Using PET-OMat-S in UPET, we calculate the shear modulus of 11 crystals that contain antimony one at a time until one reaches 23.1 GPa, within 1.0 GPa.

Each candidate has already had its volume per atom calculated, and these earlier results are summarised below.

```
candidate       structure  volume per atom (Å³)
AlGaIn2SbAs3         Pmm2                28.020
K3ZnHg2Sb3            R32                35.420
In6Sb5As            P-4m2                35.325
Fe2Pt2SnSb            R3m                19.579
Ca2SbBr             P-6m2                38.217
GaIn2SbAs2             Cm                29.691
AlGa3Sb2As2          Fmm2                26.853
Gd3SbC              Pm-3m                24.053
Ni3Cu3Sb2            Pmm2                13.695
Al4Sb2AsP            Fmm2                25.855
In12Bi2SbAs3P6         P1                30.140
```

Earlier results for crystals that contain antimony show that those with a larger volume per atom mostly have a lower shear modulus, and we use this to guide the choice of the next candidate.

1. The search starts with Al4Sb2AsP, for which the result is 34.6 GPa.
2. That is too high, so the next candidate should have a larger volume per atom: In6Sb5As, with 35.325 Å³, which gives 18.1 GPa.
3. A linear estimate based on the last two results gives a volume per atom of about 32.455 Å³, and In12Bi2SbAs3P6, with 30.140 Å³, is closest among the remaining candidates. Its result is 23.0 GPa.

This is the crystal we were looking for, so the search ends here after three runs.